We wanted to find the pressure at which the volume per atom of Zn2SeS (R3m) came to 20.7 Å³, within 0.1 Å³, and answered this with Stillinger-Weber calculations in LAMMPS. Calculations were limited to the settings 0, 1.5, 3 and 4.5 GPa.

We began at 0 GPa and obtained 21.4 Å³. The result so far was too high. Since pressure lowers the volume per atom, the next run used 1.5 GPa, which gave 21.1 Å³. The linear estimate from the last two runs was about 3.5 GPa. The closest setting available was 3 GPa, and it gave 20.7 Å³. This was within the tolerance of the target, and the search ended after three runs.